The question is at which pressure the lattice parameter a of ZnTe (zinc blende) reaches 5.9974 Å, within 0.0030 Å. Calculations with PBEsol in Quantum ESPRESSO answer it. Calculations are available only at 0, 0.5, 1, 1.5 and 2 GPa, so the answer must be chosen from these settings.

Starting at 0.5 GPa gives 6.0469 Å.
The value so far is too high. Since pressure usually shortens the lattice parameters, the next run uses 1.5 GPa, which gives 6.0121 Å.
A straight line through the two latest results gives about 1.92 GPa for the target. The nearest available setting, 2 GPa, yields 5.9960 Å.
With this result inside the tolerance, the search stops.